Biaxial strain in the (0001) plane as a control on the mean nearest-neighbour distance of TiMnO3 (R-3)

My aim in this section is to find the biaxial strain in the (0001) plane at which TiMnO3 (R-3) attains a mean nearest-neighbour distance of 1.9090 Å, to within 0.0020 Å. The calculations were done with PET-OMat-S, using UPET 0.3.1. The available data are limited to the settings -4.5, -3, -1.5 and 0 %.

I started the search at 0 %, where the value comes out as 1.9394 Å. The search has so far produced a value that is too high. As stretching a crystal usually moves its atoms apart, the setting to try next is -1.5 %. Its result is 1.9291 Å. A linear estimate from the last two results places the target near -4.4 %. I therefore ran at -4.5 %, the closest setting available, which gives 1.9094 Å. This lies within the tolerance of the target, so I end the search here, after three runs.